**Finding the strain along [11-20] under uniaxial stress at which Mo2TeSe3 (P3m1) reaches a target minimum direct gap**

The aim was to find the strain along [11-20] under uniaxial stress that brings the minimum direct gap of Mo2TeSe3 (P3m1) to 1.106 eV, within a tolerance of 0.005 eV, on the basis of TASK calculations carried out in GPAW 26.7.0. Structural relaxation preceded these calculations and was done with PBE+D3(BJ). Runs can be carried out only at -1, -0.5, 0, +0.5 and +1 %, with no intermediate settings.

We began at 0 %, which yields 1.156 eV. This exceeds the target, so a second run at -0.5 % was needed to see which way to proceed, and it gives 1.180 eV. According to a linear estimate from the last two runs, the target is reached at about +1.04 %. At +1 %, the closest available setting, we find 1.107 eV. This agrees with the target of 1.106 eV within the tolerance, and the search therefore ends here.